## Selection of films that contain antimony by surface energy

The aim is to identify, among 11 films that contain antimony, a crystal whose surface energy is 0.998 J/m² within 0.040 J/m². Calculations with r2SCAN in VASP are performed on one candidate at a time.

For each candidate the mean nearest-neighbour distance is known from prior calculations, as set out below.

| candidate | crystal structure | film | mean nearest-neighbour distance (Å) |
|---|---|---|---|
| Al4SbAs2P(11-20) | P3m1 | 4.1 Å | 2.3841 |
| Al2Ga3Sb5(100) | Imm2 | 8.7 Å | 2.6483 |
| B3SbAs2(11-20) | P3m1 | 7.0 Å | 2.0663 |
| ZrCoSb(110) | half-Heusler | 6.5 Å | 2.5334 |
| NaSbO3(11-20) | R-3 | 8.0 Å | 2.0119 |
| GaIn2SbAs2(100) | Imm2 | 8.6 Å | 2.5480 |
| MgSb2O6(100) | P4_2/mnm | 7.1 Å | 1.9474 |
| Al4SbAs3(010) | Cm | 10.3 Å | 2.4642 |
| Al3Sb2As(010) | Imm2 | 6.4 Å | 2.5424 |
| In3SbAsP(010) | Cm | 6.6 Å | 2.6118 |
| Na3SbS4(001) | I-43m | 14.2 Å | 2.5581 |

Prior results for films that contain antimony suggest that the surface energy is mostly lower where the mean nearest-neighbour distance is larger, and the search makes use of this relation.

The first calculation concerns MgSb2O6(100) and yields a surface energy of 1.510 J/m².

Since the value exceeds the target, the search turns to a crystal with a larger mean nearest-neighbour distance, namely B3SbAs2(11-20) (2.0663 Å). The result is 1.295 J/m².

Because this value is above the target, the next calculation concerns Al4SbAs2P(11-20), whose mean nearest-neighbour distance is larger, at 2.3841 Å. It returns 0.590 J/m².

Taken together with the guiding rule, the results place the mean nearest-neighbour distance of the desired crystal between 2.0663 Å and 2.3841 Å, in keeping with the target of 0.998 J/m². No candidate yet to be examined has a mean nearest-neighbour distance in this range, and the search therefore concluded without a result. Of the crystals computed, B3SbAs2(11-20) came closest, with 1.295 J/m².